# Volume per atom of La2CuO4 (Cmce) and the pressure required for a given value

At what pressure does the volume per atom of La2CuO4 (Cmce) reach 13.34 Å³, within 0.01 Å³? Calculations with PBEsol in the unnamed plane-wave code are used to answer this. Calculations are available at the following settings only: -2, 0, 0.3, 1.5, 5 and 10 GPa.

The search begins at 1.5 GPa, which gives 13.18 Å³. The last value was too low, and pressure lowers the volume per atom. Accordingly, 0 GPa is tried next and yields 13.33 Å³. This falls within the tolerance of the target, so the search ends.